**Finding the strain along [010] under uniaxial stress that gives BaSrHf2O6 (P4/mmm) a wanted uniaxial stress**

Using SevenNet-0 in SevenNet, the uniaxial stress of BaSrHf2O6 (P4/mmm) is calculated at several values of the strain along [010] under uniaxial stress until it comes to -4.79 GPa, within 0.50 GPa. Only the following settings can be run: -2, -1, +1 and +2 %.

We start at -1 % and obtain -2.37 GPa.

The value so far is too high. Since more stretching needs more tensile stress, the next setting should lie on the side that corrects this, so the next run uses -2 %. It gives -4.78 GPa.

Since this lies within the tolerance, the setting is accepted and the search ends.